Here we search 12 crystals that contain gallium for a band gap of 0.465 eV. The tolerance is 0.040 eV. We calculate one candidate after the other with PBEsol+D3(BJ) in GPAW 26.7.0. Before these calculations, the structures had been relaxed with r2SCAN+D3(BJ).

Each candidate comes with a known mean atomic mass, listed here:

| candidate | mean atomic mass (u) |
|---|---|
| GaCuI4 (P2/m) | 106.81 |
| GaInTeSe2 (P3m1) | 94.02 |
| Ga4Te2SeS (Cm) | 80.64 |
| GaSe (P6_3mc) | 74.35 |
| Ga4Se3S (Cm) | 68.48 |
| GaBiTeSe2 (P3m1) | 112.85 |
| Ga3InSe4 (Cm) | 79.98 |
| ZnGa2SiO6 (P-6m2) | 32.89 |
| GaIn5Se4S2 (Cm) | 85.32 |
| GaInS2 (P6_3mc) | 62.17 |
| Ga2TeSe (P-6m2) | 86.50 |
| Ga4In4Se7S (P3m1) | 82.69 |

We can lean on earlier results for crystals that contain gallium. In those, crystals with a higher mean atomic mass mostly had a smaller band gap. The choice follows this trend.

First candidate: Ga4Te2SeS. Its band gap is 0.515 eV. This is too high, so we go to a crystal with a higher mean atomic mass. That is Ga4In4Se7S, with 82.69 u. Its result is 0.482 eV. This is the crystal we were looking for.